Goal: a band gap of 0.73 eV ± 0.02 eV for Be2CdHgS4 (P3m1), by varying the strain along [0001] under uniaxial stress. Calculations: PBE+rVV10L, VASP. The calculations can be run at -1.5, -0.75, 0, +0.75 and +1.5 % and at no other setting.

The run at 0 % comes out at 0.81 eV.
The value exceeds the target. A second run at +1.5 %, to find the direction, gives 0.64 eV.
The last two runs, joined by a straight line, point to about +0.71 %. At +0.75 %, the closest available, the result is 0.73 eV.
This matches 0.73 eV within the tolerance. The search ends after three runs.

The table below gathers these runs in sequence.

```
strain (%)  band gap (eV)
0                    0.81
1.5                  0.64
0.75                 0.73
```